Setting the density of MgZnCd2O4 (Amm2) by varying the biaxial strain in the (001) plane

Calculations with PBEsol in Quantum ESPRESSO are used to find the biaxial strain in the (001) plane at which the density of MgZnCd2O4 (Amm2) equals 5.749 g/cm³ within 0.006 g/cm³. Runs are restricted to -3.6, -2.4, -1.2 and 0 %, and the search is confined to these settings.

The first run, at 0 %, gives 5.667 g/cm³.
It is known that stretching a crystal usually lowers its density. Because the current value is too low, the next run used −1.2 % and obtained 5.702 g/cm³.
A straight line through the last two runs reaches the target at about −2.8 %. The nearest available setting, −2.4 %, gives 5.745 g/cm³.
This is within the tolerance. The search is complete after three runs.